We searched 15 crystals that contain aluminium for a formation energy of -2.99 eV/atom (tolerance 0.09 eV/atom), calculating one candidate after another with r2SCAN in GPAW 26.7.0. The mean atomic mass is already known for each candidate:

```
candidate	structure	mean atomic mass (u)
Al3W	I4/mmm	66.20
AlGaInAs3	Imm2	72.72
Al2AsP	Cm	39.96
AlInSbP	P-4m2	73.63
Al2CoCu	Heusler	44.11
AlInO3	Imma	37.96
AlGa2InSb3As	Cm	90.18
Al2SiO5	Cmcm	20.26
AlPtMo6	Pm-3	99.72
Al3CuAg	Cm	50.47
ScAl2InN4	P2/m	33.72
Al3In3As2N4	P3m1	52.61
Al2CuAgTe4	Ama2	91.97
YAl5N6	P2/m	25.65
TiAl2PbO6	P4/mmm	40.50
```

The choice is guided by earlier results for crystals that contain aluminium: in these, a higher mean atomic mass usually comes with a higher formation energy.

We began with AlInO3, which gives -2.47 eV/atom. Too high. A lower mean atomic mass should help, so YAl5N6 (25.65 u) comes next, giving -1.32 eV/atom. With YAl5N6 the result drifted away from the target, against expectation from the mean atomic mass. So the mean atomic mass is not all that counts, and we went on. With the result too high, Al2SiO5 is selected for its lower mean atomic mass (20.26 u). Its calculated value is -3.04 eV/atom. This meets the target of -2.99 eV/atom, so it is the crystal in question.